Task: among 10 crystals that contain thallium, find one whose volume per atom is 16.3 Å³, within 0.6 Å³. The volume per atom comes from SevenNet-0 calculations in SevenNet, done one at a time.

The mean atomic mass is already known for every candidate:

```
candidate    structure  mean atomic mass (u)
KTlF4           I4/mcm                    53
TlBiS2            R-3m                   119
CsTlPb2F6           R3                    87
TlCu2Se2        I4/mmm                    98
TlCuF4            R-3m                    57
Zr2TlC        P6_3/mmc                   100
In3TlP4           P3m1                    84
TiTl2F6          P-3m1                    63
NbTl3Se4         I-43m                   128
AlIn3Tl2Sb6       C222                   126
```

Among crystals that contain thallium, a higher mean atomic mass mostly goes with a larger volume per atom, according to earlier results. The search uses this as a guide. The search starts with In3TlP4, which gives 27.1 Å³. The result is above the target. A crystal with a lower mean atomic mass is next, KTlF4 at 53 u, and it gives 16.5 Å³. The result meets the target value 16.3 Å³. This crystal is the one sought, found after two runs.